## Tuning the transverse strain of ZrTaWSi6 (P2) by strain along [010] under uniaxial stress

This entry determines, by PET-MAD-S 1.6 calculations in UPET 0.3.1, the strain along [010] under uniaxial stress at which ZrTaWSi6 (P2) attains a transverse strain of 0.251 % within 0.030 %. For this question I am restricted to runs at -1.5, -0.75, +0.75 and +1.5 %.

I start at -1.5 % and obtain 0.309 %. With the value too high at this point, I use the fact that a crystal that is stretched in one direction usually shrinks across it. Accordingly I run +0.75 % next, which gives -0.138 %. The results at -1.5 % and +0.75 % fall on either side of the target. A run at -0.75 %, in between, gives 0.152 %. The target of 0.251 % lies between the results for -1.5 % and -0.75 %, which are neighbouring settings, but neither result is within the tolerance. The closest is -1.5 %, with 0.309 %. A straight line between the two results reaches the target at about -1.22 %.